## Which biaxial strain in the (001) plane gives Nb4N3 (I4/mmm) the wanted density

PBEsol calculations in GPAW 26.7.0 are used to find at which biaxial strain in the (001) plane the density of Nb4N3 (I4/mmm) equals 8.80 g/cm³, within 0.03 g/cm³. Calculations can be carried out only at the following settings: -3.6, -2.4, -1.2 and 0 %.

The search starts at 0 %, which gives 8.46 g/cm³.
It is known that stretching a crystal usually lowers its density. With the current value too low, the search moves to −2.4 %, and the run returns 8.79 g/cm³.
This meets the target of 8.80 g/cm³ within the tolerance, and no further runs are needed after two runs.